I looked for the biaxial strain in the (0001) plane at which GaN (wurtzite) has a band gap of 3.257 eV, allowing 0.004 eV either way, and used G0W0@PBEsol in VASP 6.6.1 for every run. Before these calculations, the crystal structures were relaxed with PBEsol. The available settings are -3, -2, -1 and 0 %. No runs are possible between or beyond these values.

My first run was at 0 %. It gave 3.146 eV. Starting from the extreme setting gave a result below the target, so there was only one direction left to go. I moved to -2 %, and the result was 3.248 eV.

The last step went the right way but not far enough, so I went on to -3 %. It gave 3.259 eV. Since this lies within the tolerance, no further runs were needed. The search took three runs in total.